# Finding a crystal with the wanted maximum zone-centre phonon frequency without LO shift among crystals that contain oxygen

Which of 13 crystals that contain oxygen has a maximum zone-centre phonon frequency without LO shift of 2050.3 cm⁻¹, within 100.0 cm⁻¹? We calculate the maximum zone-centre phonon frequency without LO shift one candidate at a time with rVV10 in the unnamed code.

Below, each candidate comes with its known mean atomic mass.

| candidate | structure | mean atomic mass (u) |
|---|---|---|
| BiSbAs2O8 | Pm | 50.7 |
| H6C14SN2OF2 | P-1 | 11.1 |
| PH20C20S12O4F6 | P-1 | 13.6 |
| HfZnGe2O5 | P3m1 | 52.1 |
| ZnSnO2 | P4mm | 54.0 |
| H4CN2O | P2_12_12 | 7.5 |
| GaInO3 | Cmc2_1 | 46.5 |
| PbSeO3 | P2_1/m | 66.8 |
| NbPb2BiO6 | Pmm2 | 81.2 |
| Y2O3 | P-3m1 | 45.2 |
| AuO2 | Fd-3m | 76.3 |
| WMoO6 | Pm | 47.0 |
| CO | P2_13 | 14.0 |

For crystals that contain oxygen, earlier results link a higher mean atomic mass to a lower maximum zone-centre phonon frequency without LO shift in most cases, and we pick candidates accordingly.

We start with PH20C20S12O4F6, which gives 3086.1 cm⁻¹. This is too high, so we move to a crystal with a higher mean atomic mass: Y2O3, with 45.2 u. It gives 490.6 cm⁻¹. The value falls short, and CO (mean atomic mass 14.0 u, which is lower) comes next, giving 2106.5 cm⁻¹. CO gives 2106.5 cm⁻¹ and so meets the target of 2050.3 cm⁻¹.